Calculations with PBEsol+D3 in SIESTA were used to determine at which biaxial strain in the (110) plane the minimum direct gap of SiC (zinc blende) came to 4.38 eV, within 0.01 eV. Only the settings 0, +0.5, +1 and +1.5 % were available for the runs.

The search began at +1 %, which gave 4.30 eV.

The value was too low. Since one run alone did not show which way to go, a second run followed at +0.5 %, giving 4.38 eV. This met the target within the tolerance, which concluded the search.